At what biaxial strain in the (001) plane does the mean nearest-neighbour distance of Al5CuWMo (P4/mmm) reach 2.679 Å, within 0.004 Å? To be settled by PBE calculations in Quantum ESPRESSO. We are restricted to -1.6, -0.8, 0, +0.8 and +1.6 %. Any other setting cannot be run.

Run 1, at -0.8 %, gives 2.648 Å. The result is too low, and stretching a crystal usually moves its atoms apart. Moved to 0 % accordingly, which gives 2.670 Å.

Not there yet, though the trend is right. The run at +0.8 % gives 2.690 Å. The target of 2.679 Å lies between the results of the neighbouring settings 0 % and +0.8 %. Both fall outside tolerance, so the search stops here. 0 % is the nearer, at 2.670 Å. A straight line between them meets the target at roughly +0.36 %.